The aim here is to find the pressure at which the density of Se2C (Pa-3) reaches 3.61 g/cm³, within 0.02 g/cm³. Calculations with rVV10 in the unnamed code provide the answer. Because runs can only be performed at 0, 0.5, 1, 1.5 and 2 GPa, the question comes down to choosing among these settings.

At 0 GPa, the opening run comes out at 3.25 g/cm³. It is known that pressure raises the density. Since the value found so far is too low, the search shifts accordingly to 0.5 GPa, where the result is 3.40 g/cm³.

On a linear estimate, the target lies at about 1.20 GPa. The nearest setting that can be used is 1 GPa, and it gives 3.52 g/cm³. A linear estimate from the last two runs points to roughly 1.37 GPa, so the next run uses the nearest available setting, 1.5 GPa, and yields 3.62 g/cm³. The result sits close enough to the target to count as a hit, and the search finishes after four runs.